Of 12 crystals that contain silver, the aim was to identify one with a band gap of 1.910 eV, to within 0.090 eV. The band gap was obtained with PBE in CP2K, candidate by candidate. Prior to these calculations, PBEsol had been used to relax the crystal structures.

For all candidates, the mean atomic mass had already been established. It is listed below.

```
candidate     structure  mean atomic mass (u)
Li3AgH4            R-3m                 16.59
In3Ag3AuSb         Pmm2                123.35
NiCu2Ag              P2                 73.41
Rb2AgPO4         P2_1/m                 46.72
Li3AgBr4           R-3m                 56.04
AgH2ClO            Cmcm                 32.27
MgAgHgSn          F-43m                112.87
AgAuSn8            C222                125.45
Li3AgCl4          Pm-3m                 33.81
TaAgO3             R-3c                 67.36
Ag6ICl5            Cmmm                 79.28
Ag2Au3Pd2Si3       P2/m                110.37
```

Earlier results for crystals that contain silver showed that those with a higher mean atomic mass mostly had a smaller band gap, and this guided the choice of candidates.

1. The first candidate was Li3AgBr4, whose band gap came out as 3.003 eV.
2. This was too high, so a crystal with a higher mean atomic mass was tried next: Ag6ICl5, with a mean atomic mass of 79.28 u. It gave 0.676 eV.
3. From the last two results, a straight line suggested a mean atomic mass of about 66.96 u. Among those left, TaAgO3 was nearest at 67.36 u, and its result was 1.925 eV.

This crystal met the target within the tolerance, which concluded the search after three runs.